Films that contain oxygen: looking for a chosen electron affinity

Among 13 films that contain oxygen, we want one whose electron affinity comes to 4.7 eV, within 0.1 eV. Calculations run one candidate at a time with LDA in VASP. For the structures, we relied on a prior relaxation with PBE. For each candidate, the band gap from earlier calculations is as follows.

```
candidate       crystal structure                   film  band gap (eV)
HfSiO4(110)                 F-43m                  5.9 Å           4.39
LiLaTiO4(100)              P4/nmm                  9.4 Å           2.16
ZrGeO4(001)                I4_1/a                 10.7 Å           3.53
ZrHf3O8(010)                 Cmmm                 10.4 Å           2.61
Cu2O(111)                   Pn-3m                  9.9 Å           0.50
AlGaO3(0001)                  R-3                 17.9 Å           3.50
LiNbO3(10-11)                   –  9 Å, O at the surface           3.55
TiO2(100)                P4_2/mnm                 11.6 Å           1.95
ZrSO(100)                  P4/nmm                 19.9 Å           1.00
ScTaO4(001)                  P2/c                  7.7 Å           2.87
La4Y2O9(100)                 C2/m                 13.5 Å           1.65
CdPdO2(110)                  Pmna                  7.0 Å           0.34
KCaCO3F(11-20)              P-6m2                  5.2 Å           3.90
```

Past results for films that contain oxygen point the way: a larger band gap has mostly come with a smaller electron affinity, and the choice follows from that. We start with ZrGeO4(001), which gives an electron affinity of 4.3 eV. Below the target. ScTaO4(001) has a smaller band gap, 2.87 eV, and gives 4.0 eV. With ScTaO4(001), the result went the wrong way despite the rule of thumb. The band gap is not the whole story, but we continue. Since the result is below the target, I moved to a smaller band gap and took TiO2(100) (1.95 eV), which gave 6.0 eV. From a straight line through the last two results, the target lies at a band gap of about 2.55 eV. The best match left is ZrHf3O8(010), with 2.61 eV, and it gives 4.7 eV. This is the crystal we were looking for, so the search stops here.